Matching a band gap specification within crystals of two elements

To find which of 15 crystals of two elements reaches a band gap of 5.64 eV (within 0.20 eV), candidates were run one by one with HSEsol in the unnamed plane-wave code. Prior to the calculations, each structure was relaxed with PBE.

Listed below is the mean atomic mass of each candidate, known in advance.

```
candidate         mean atomic mass (u)
CdO (wurtzite)                    64.2
TiO2 (C222_1)                     26.6
MgO (wurtzite)                    20.2
Nb2S5 (Cmmm)                      49.4
TiO2 (I4_1/amd)                   26.6
SnO2 (C222_1)                     50.2
PbTe (rock salt)                 167.4
SnO2 (rutile)                     50.2
Ag2O (Pn-3m)                      77.2
PbS (rock salt)                  119.6
BN (zinc blende)                  12.4
LiBr (rock salt)                  43.4
FeO (rock salt)                   35.9
Al2O3 (C2/m)                      20.4
HfN (rock salt)                   96.2
```

For crystals of two elements, earlier results link a higher mean atomic mass to a smaller band gap in most cases. The choice of candidates follows that trend.

Run 1: TiO2 (C222_1), with 4.82 eV. Too low. Moving to a lower mean atomic mass, the next candidate is MgO (20.2 u), which gives 4.90 eV. Since the result falls short, BN is chosen for its lower mean atomic mass of 12.4 u. Result: 5.70 eV. The crystal meets the requirement, so no further candidates are checked. Total: three runs.